For SiS2 (I-42d), we look for the pressure giving a band gap of 3.8 eV, accepting results within 0.1 eV. The calculations use HSE06 in the unnamed code. Runs are possible at 0, 1.5, 3 and 6 GPa and at no other setting.

At 1.5 GPa, the initial run yields 4.0 eV. Since the value is too high and one run gives no sense of direction, 0 GPa is tried next. The result is 4.3 eV. Drawing a straight line through the two most recent points suggests about 2.5 GPa. The closest setting that can be used is 3 GPa, yielding 3.8 eV. This lies within the tolerance, so the search ends.